Which of these 11 crystals of two elements has a minimum direct gap of 0.873 eV, to within 0.100 eV? We find out by calculating candidates one after another with LDA in SIESTA 5.4.2. Before these calculations, the structures were relaxed with a different method, rVV10.

Each candidate's mean atomic mass is known beforehand and is listed here.

```json
[
  {"candidate": "SnSe", "structure": "Pnma", "mean atomic mass (u)": 98.8},
  {"candidate": "GeTe", "structure": "Pnma", "mean atomic mass (u)": 100.1},
  {"candidate": "SnS2", "structure": "CdI2 type", "mean atomic mass (u)": 60.9},
  {"candidate": "ZrS2", "structure": "R-3m", "mean atomic mass (u)": 51.8},
  {"candidate": "FeCl3", "structure": "R-3", "mean atomic mass (u)": 40.5},
  {"candidate": "SiC", "structure": "zinc blende", "mean atomic mass (u)": 20.0},
  {"candidate": "GeTe", "structure": "wurtzite", "mean atomic mass (u)": 100.1},
  {"candidate": "CrCl3", "structure": "R-3", "mean atomic mass (u)": 39.6},
  {"candidate": "MoS2", "structure": "P6_3/mmc", "mean atomic mass (u)": 53.4},
  {"candidate": "GeTe", "structure": "rock salt", "mean atomic mass (u)": 100.1},
  {"candidate": "ScCl3", "structure": "R-3", "mean atomic mass (u)": 37.8}
]
```

Among crystals of two elements, those with a higher mean atomic mass mostly have a smaller minimum direct gap, judging by earlier results. That shapes which candidate we try. For the first candidate, MoS2, the minimum direct gap is 1.551 eV. Above target, so on to SnS2, where the mean atomic mass is higher (60.9 u). It gives 1.096 eV. The result is above target, so a higher mean atomic mass is called for. SnSe has 98.8 u and comes out at 0.842 eV. The search is done, since this crystal is the match. Total: three runs.